**Searching among crystals that contain strontium for a chosen volume per atom**

The question here is which of 13 crystals that contain strontium has a volume per atom of 13.619 Å³, within 0.500 Å³. The volume per atom is calculated with PBEsol in the unnamed plane-wave code, one candidate at a time.

The mean atomic mass of each candidate is already known and is listed below.

```
candidate	mean atomic mass (u)
SrHfO3 (P6_3/mmc)	62.82
SrAlGaSe4 (P4/nbm)	71.46
SrO2 (Cmcm)	39.87
SrCaNb2O6 (Fm-3m)	40.95
KSrNb2O6 (P4/mmm)	40.85
SrTiO3 (R-3)	36.70
Sr2Ni2S5O (Amm2)	46.89
Sr2CdWO6 (Pmmn)	56.75
SrHfTiPbO6 (Pmmm)	61.72
SrLiP (P-62m)	41.84
Sr3GeO (Pm-3m)	70.30
BaSrLi2Bi2 (P-3m1)	109.46
Sr2SiGeN4 (I-4)	41.50
```

Earlier results for crystals that contain strontium show that those with a higher mean atomic mass mostly have a larger volume per atom. This guides the choice of the next candidate.

Starting with SrCaNb2O6, we obtain 12.803 Å³. Being below the target, this points to a higher mean atomic mass, so we try SrLiP at 41.84 u. It yields 21.707 Å³. The result is too high. Following the rule of thumb, we pick Sr2SiGeN4, which has a lower mean atomic mass of 41.50 u, and obtain 13.558 Å³. It matches the target of 13.619 Å³, and the search stops with this crystal.